# Co2Cu (CdI2 type): choice of biaxial strain in the (0001) plane for a target density

Question: which biaxial strain in the (0001) plane brings the density of Co2Cu (CdI2 type) to 9.099 g/cm³, within 0.040 g/cm³? Method: PBEsol in VASP. The settings that can be computed are -1.5, 0, +1.5 and +3 %.

The first calculation is done at 0 %. It gives 9.376 g/cm³.

The last result was too high. The choice of the next setting follows from the fact that stretching a crystal usually lowers its density. That setting is +1.5 %. It yields 9.179 g/cm³.

Not far enough yet. The next setting is +3 %, further in the same direction. It gives 8.994 g/cm³.

+1.5 % and +3 % are neighbouring settings. The target of 9.099 g/cm³ lies between their results. Neither result is within the tolerance. The closer one is +1.5 %, with 9.179 g/cm³. A straight line between the two results reaches 9.099 g/cm³ at about +2.1 %.